The task: find the pressure at which the mean nearest-neighbour distance of ZnFeCoSi (F-43m) comes to 2.4769 Å, within 0.0030 Å. The runs use PBE in VASP. We may pick from 0, 3, 6 and 9 GPa. No other setting can be run.

At 0 GPa, the first run gives 2.5014 Å. We know that pressure usually brings the atoms closer together. The current value is too high. This points to 3 GPa as the next setting. The result is 2.4848 Å.

Still short of the target. Going further, to 9 GPa, gives 2.4567 Å. Draw a straight line through the last two results. It hits the target at about 4.7 GPa. We run the nearest setting, 6 GPa, and get 2.4701 Å. No setting meets the tolerance. The target of 2.4769 Å lies between the results for 3 GPa and 6 GPa, which are neighbours. Neither is close enough. The closest is 6 GPa, with 2.4701 Å. A straight line between the two results reaches the target at about 4.6 GPa.